A crystal with the wanted formation energy among crystals that contain copper

Question: which of 9 crystals that contain copper reaches a formation energy of -1.984 eV/atom, to within 0.040 eV/atom? Candidates are run one after another with PBE+U in VASP 6.6.1. We already have the mean atomic mass for all candidates, as shown here:

| candidate | structure | mean atomic mass (u) |
|---|---|---|
| LaV4Cu3O12 | C2/m | 36.27 |
| GdCuS2 | P2_1/c | 71.23 |
| LiVCuO4 | Imma | 26.49 |
| MnCu4F7 | F-43m | 36.84 |
| VCu3I6O18 | P-1 | 46.11 |
| CaVCu2F8 | I-4 | 30.84 |
| K4NiCu3F12 | Im-3m | 31.68 |
| LiVCu2O3 | Pnnm | 33.28 |
| NdMn5Cu2O12 | Immm | 36.90 |

Earlier results for crystals that contain copper show that those with a higher mean atomic mass mostly have a higher formation energy. This helps decide which candidate to try next. The search begins with LiVCu2O3, at -1.400 eV/atom. Too high. We move to a lower mean atomic mass and try LiVCuO4 (26.49 u), which gives -1.964 eV/atom. The search ends with LiVCuO4, at -1.964 eV/atom, which meets the target of -1.984 eV/atom.